The question here is which of 11 crystals that contain selenium has a density of 9.3 g/cm³, within 0.1 g/cm³. We calculate the density one candidate at a time, with PW91 in GPAW.

For every candidate the mean atomic mass is known in advance, as shown here.

```
candidate  structure  mean atomic mass (u)
Cr2SeS          P3m1                    54
Cd2TeSe        P-4m2                   108
K5AgSe3        P-62m                    60
Mn2SeS          P3m1                    55
LaSe       rock salt                   109
CaSe       rock salt                    60
ZnBeSe2         P3m1                    58
Mg2SeS         P-4m2                    40
Lu4Se3S        Pm-3m                   121
MgCdSeS          R3m                    62
MgSe       rock salt                    52
```

In earlier results for crystals that contain selenium, the density was mostly higher where the mean atomic mass was higher. We use that to pick the next candidate.

To begin, we calculate K5AgSe3 and obtain 2.7 g/cm³.

Too low, so we pick a candidate with a higher mean atomic mass. Lu4Se3S has 121 u and gives 9.3 g/cm³.

The result lies within the tolerance, which makes this crystal the answer.